Identification among point defects in crystals that contain arsenic of a crystal with a given change in volume per atom

Which of 11 point defects in crystals that contain arsenic has a change in volume per atom of 2.843 %, to within 0.090 %? Candidates are calculated one after another with PBEsol in GPAW. Previous calculations give the following values of the distance to the site's neighbours for the candidates.

| candidate | crystal structure | defect | mean distance to neighbours (Å) |
|---|---|---|---|
| GaIn2SbAs2 | P3m1 | 12.5% Sn | 2.67 |
| NiSiAs | half-Heusler | Ga-doped, cell of 24 atoms | 2.50 |
| AlInAs2 | P-4m2 | Zn-doped, cell of 32 atoms | 2.45 |
| Al4In2As3P3 | Cm | 11.1% Si | 2.50 |
| Al5GaAs6 | Pmm2 | Sb-doped, cell of 24 atoms | 2.60 |
| B5As2P3 | Imm2 | 6.67% S | 2.00 |
| Ga5InAs6 | Pmm2 | Si-doped, cell of 24 atoms | 2.42 |
| InAs | zinc blende | 12.5% Pb | 2.75 |
| GaIn2As3 | I-4m2 | 25% Cd | 2.60 |
| Al2AsP | P-4m2 | Te-doped, cell of 32 atoms | 2.69 |
| Al2GaAs3 | P3m1 | S-doped, cell of 24 atoms | 2.47 |

For point defects in crystals that contain arsenic, previous results show a tendency for the change in volume per atom to be larger where the distance to the site's neighbours is larger. This is used to guide the search.

1. For the first candidate, GaIn2SbAs2 with 12.5% Sn, the calculation yields 1.231 %.
2. Too low. The search turns to InAs with 12.5% Pb, whose distance to the site's neighbours of 2.75 Å is larger, and finds 2.878 %.

The result is within the tolerance, and the search ends with this crystal.